## Exercise: searching indium-doped crystals for a wanted substitution energy

Exercise: which of 8 indium-doped crystals has a substitution energy of 9.708 eV, within 0.090 eV? The substitution energy is calculated with r2SCAN+SOC in the unnamed code, one candidate at a time. We already know the distance to the site's neighbours of every candidate from earlier calculations. The values are as follows.

| candidate | crystal structure | defect | mean distance to neighbours (Å) |
|---|---|---|---|
| ZnCu2GeSe4 | I-42m | In-doped, cell of 32 atoms | 2.62 |
| MnAl12 | Im-3 | In-doped, cell of 26 atoms | 2.85 |
| Pd5SnP | P4/mmm | In-doped, cell of 28 atoms | 2.85 |
| Ba3Al3Ga2 | P6_3/mmc | In-doped, cell of 32 atoms | 2.86 |
| RuSi | CsCl type | In-doped, cell of 32 atoms | 2.63 |
| BeAg2SiS4 | I-4 | In-doped, cell of 40 atoms | 2.44 |
| BN | wurtzite | In-doped, cell of 72 atoms | 1.92 |
| AlCo | CsCl type | In-doped, cell of 32 atoms | 2.52 |

Among indium-doped crystals, a larger distance to the site's neighbours mostly goes with a lower substitution energy. This is known from earlier results, and it guides our choice.

Start with In-doped MnAl12. Its substitution energy is 0.721 eV. The value falls short of the target. Next is In-doped BeAg2SiS4, with a smaller distance to the site's neighbours, namely 2.44 Å. The calculation gives 1.310 eV. We are too low. A crystal with a smaller distance to the site's neighbours should help. In-doped BN has 1.92 Å and gives 9.766 eV. This is the crystal sought. We found it after three runs.